We sought the crystal among 10 crystals that contain oxygen whose band gap is 1.895 eV, within 0.060 eV. The band gap was calculated for one candidate at a time with WC in ABINIT.

For each candidate, the formation energy has been calculated previously. The values are collected below.

```
candidate	formation energy (eV/atom)
TiSnO3 (P4mm)	-2.36
BaSrZrTiO6 (F-43m)	-3.29
TiSnO3 (cubic perovskite)	-2.29
AlBiO3 (cubic perovskite)	-2.11
Ca2MgO3 (P-3m1)	-2.90
Ba2ZrTiO6 (Fm-3m)	-3.29
Sr2ZrTiO6 (Fm-3m)	-3.30
AlBiO3 (P4mm)	-2.15
Ba2MgO3 (P-3m1)	-2.36
MgZn2O3 (P-3m1)	-1.84
```

The search is guided by a trend seen in earlier results for crystals that contain oxygen. In these, a higher formation energy is mostly accompanied by a smaller band gap. For the first candidate, BaSrZrTiO6, the band gap came out as 2.417 eV. The value was too high. The next candidate, Ca2MgO3, has a higher formation energy of −2.90 eV/atom, and it gave 3.972 eV. The value for Ca2MgO3 moved away from the target, which the rule of thumb did not predict. Other factors besides the formation energy are involved. To lower the result, the next candidate needed a higher formation energy. MgZn2O3, with −1.84 eV/atom, gave 1.953 eV. It is therefore the crystal that was looked for. The search required three runs.